Aim: find the biaxial strain in the (110) plane at which Ti5C2N3 (I4/mmm) has an in-plane stress of 2.7 GPa, within 0.6 GPa. Method: PBE, run in CP2K. Calculations are limited to -1, -0.5, +0.5 and +1 %.

A first run is made at -1 %. It gives -6.6 GPa.

So far the result is too low. It is known that more stretching needs more tensile stress. The search therefore moves to -0.5 %, which gives -3.2 GPa.

A straight line through the last two runs reaches the target at about +0.37 %. The nearest available setting, +0.5 %, gives 3.0 GPa.

That is within the tolerance, so the search ends here.